Searching among crystals that contain cadmium for a wanted band gap

Using HSE06@PBE in GPAW, we calculate the band gap of one candidate at a time, looking among 15 crystals that contain cadmium for one that gives 1.59 eV within 0.10 eV. The geometry of each crystal comes from an earlier relaxation with PBE, a separate method. We already have the mean atomic mass for all the candidates, as listed here.

\begin{tabular}{lr}
\hline
candidate & mean atomic mass (u) \\
\hline
Be4CdTe4S (Imm2) & 69.09 \\
BaCd2P2 (P-3m1) & 84.82 \\
Mg2ZnCdTe2Se2 (Cmm2) & 79.94 \\
ZnCdTe2 (Pmn2\_1) & 108.25 \\
HgCdTe2 (P2) & 142.05 \\
Mg3Cd5O8 (Pm) & 47.68 \\
MgZnCdHgTe4 (I-4) & 114.14 \\
CdZnS2 (I-42d) & 60.48 \\
MgCdGe2O6 (R3) & 37.80 \\
ZnCd2S3 (Imm2) & 64.40 \\
Mg5Cd3Se3S5 (Cm) & 53.50 \\
Cd3HgS4 (Cm) & 83.26 \\
CsCdBr3 (P6\_3/mmc) & 97.01 \\
CdSnO2 (Cm) & 65.78 \\
Mg3Zn4CdSe8 (Pm) & 67.41 \\
\hline
\end{tabular}

Earlier results for crystals that contain cadmium show that those with a higher mean atomic mass mostly have a smaller band gap. We can use this to guide our choice. Starting with Mg3Zn4CdSe8, we get a band gap of 2.31 eV. To bring the value down toward the target, we try BaCd2P2, with a higher mean atomic mass of 84.82 u. The result is 1.33 eV. A linear estimate from the last two results suggests a mean atomic mass of about 80.20 u. Among the crystals still left, Mg2ZnCdTe2Se2 is nearest, at 79.94 u. Its result is 2.02 eV. The result is above the target. Following the rule of thumb, we move to a higher mean atomic mass and choose Cd3HgS4 (83.26 u), which gives 1.49 eV. We are now close enough to the target of 1.59 eV, and this crystal is the one we wanted.